## Finding the biaxial strain in the (001) plane that gives GeO2 (rutile) the wanted minimum optical phonon frequency

This part looks for the biaxial strain in the (001) plane that gives GeO2 (rutile) a minimum optical phonon frequency of 148 cm⁻¹, within 1 cm⁻¹. All runs use PBEsol in Quantum ESPRESSO 7.5. Calculations are only available at the following settings: -2, -1, 0, +1 and +2 %.

The first run, at +2 %, gives 156 cm⁻¹.

A first run at the outermost setting gave a value that was too high. The only way to go from there is toward the other end, so we tried 0 % next and got 148 cm⁻¹.

That is within the tolerance, so the search stops here.